Crystals of four elements: search for a crystal with the required maximum zone-centre phonon frequency without LO shift

The task was to find which of 11 crystals of four elements has a maximum zone-centre phonon frequency without LO shift of 1086 cm⁻¹, within 30 cm⁻¹. The maximum zone-centre phonon frequency without LO shift was calculated for one candidate at a time with SevenNet-l3i5 in SevenNet 0.13.0. The table below gives the known mean atomic mass for every candidate.

\begin{tabular}{lrr}
\hline
candidate & structure & mean atomic mass (u) \\
\hline
Ce2AlRuO6 & P4/mmm & 50.4 \\
AlCoCuIr & P3m1 & 85.4 \\
Sr2NiCuAs2 & P-6m2 & 74.6 \\
TiSnPb2O6 & Fm-3m & 67.7 \\
AlIn2B3N6 & P31m & 31.1 \\
NiCu2AuSn4 & P3m1 & 107.2 \\
LuAl2InO6 & P4/mmm & 44.0 \\
BaNiCuAs2 & I-4m2 & 81.9 \\
TiAlBi2O6 & Fm-3m & 58.9 \\
AlIn5As4N2 & Pmm2 & 77.4 \\
KYMn2O6 & P-6m2 & 33.4 \\
\hline
\end{tabular}

The candidates were ordered using a trend found in earlier results for crystals of four elements: those with a higher mean atomic mass mostly had a lower maximum zone-centre phonon frequency without LO shift.

Run one was done for Sr2NiCuAs2 and gave 187 cm⁻¹. The value was below the target. KYMn2O6 followed, with a lower mean atomic mass of 33.4 u, and yielded 665 cm⁻¹. Since the value fell short of the target, AlIn2B3N6 was chosen for its lower mean atomic mass of 31.1 u. The result was 1091 cm⁻¹. The result met the target of 1086 cm⁻¹ within the tolerance, so this was the crystal being sought.